**Which of the crystals of two elements comes closest to a target shear modulus?**

Calculations with SevenNet-l3i5+D3(BJ) in SevenNet 0.13.0, one candidate at a time, are used to find which of 12 crystals of two elements has a shear modulus of 67.10 GPa, within 4.00 GPa. We start from known values. The formation energy of each candidate has been calculated before, and the table shows the results.

\begin{tabular}{lrr}
\hline
candidate & structure & formation energy (eV/atom) \\
\hline
SiC & zinc blende & -0.317 \\
ZrSe2 & CdI2 type & -1.318 \\
Bi2Te3 & R-3m & -0.250 \\
SiO2 & P3\_221 & -2.823 \\
Sb2Se3 & R-3m & -0.286 \\
Sb2Te3 & R-3m & -0.143 \\
KN3 & P4/mmm & -0.278 \\
CsN3 & P4/mmm & -0.282 \\
Sb2Te3 & Pnma & -0.094 \\
HfO2 & P2\_1/c & -3.626 \\
NaN3 & R-3m & -0.234 \\
HfO2 & P4\_2/nmc & -3.580 \\
\hline
\end{tabular}

Since earlier results for crystals of two elements show the shear modulus mostly falling as the formation energy rises, we choose candidates with this in mind. Starting with NaN3, we find a shear modulus of 7.20 GPa. The result is below the target. The next candidate should have a lower formation energy, so we take SiO2 (-2.823 eV/atom) and obtain 41.67 GPa. We are below the target, so we move to HfO2 (P2_1/c), with a lower formation energy of -3.626 eV/atom. Its result is 95.04 GPa. The linear estimate from the last two results is a formation energy of about -3.206 eV/atom. We take HfO2 (P4_2/nmc), whose formation energy of -3.580 eV/atom is nearest, and obtain 67.23 GPa. This is the crystal we were looking for, so the search ends after four runs.